The question here is which of 12 crystals that contain lead has a maximum zone-centre phonon frequency without LO shift of 164 cm⁻¹, within 30 cm⁻¹. The maximum zone-centre phonon frequency without LO shift is calculated with PBE in VASP, for one candidate at a time. Earlier calculations provide the volume per atom for every candidate, as collected below.

| candidate | structure | volume per atom (Å³) |
|---|---|---|
| SnPbTeS | P4/mmm | 30.673 |
| ScTaPb2O6 | P4/mmm | 13.785 |
| CdPbSe2 | I4/mcm | 25.927 |
| TaPb2BiO6 | Fm-3m | 15.896 |
| CdPbF4 | P4/mmm | 15.735 |
| SrHfTiPbO6 | F-43m | 13.267 |
| SrTi2PbO6 | Fm-3m | 12.377 |
| SiPb | zinc blende | 31.043 |
| SnPbTeS | Pmm2 | 31.946 |
| PbTiO3 | cubic perovskite | 12.502 |
| GaSnPbH | P3m1 | 21.852 |
| MnPbO3 | P6_3/mmc | 13.146 |

Earlier results for crystals that contain lead show that those with a larger volume per atom mostly have a lower maximum zone-centre phonon frequency without LO shift. This guides the choice among the candidates.

The first candidate is SrTi2PbO6, whose maximum zone-centre phonon frequency without LO shift comes out as 781 cm⁻¹. To bring the result down, a crystal with a larger volume per atom is chosen, namely SnPbTeS (P4/mmm) at 30.673 Å³, and it yields 99 cm⁻¹. Since the result falls short of the target, we turn to a smaller volume per atom and take CdPbSe2, with 25.927 Å³, which gives 184 cm⁻¹. The value lies within the tolerance, so this is the crystal the search was meant to find.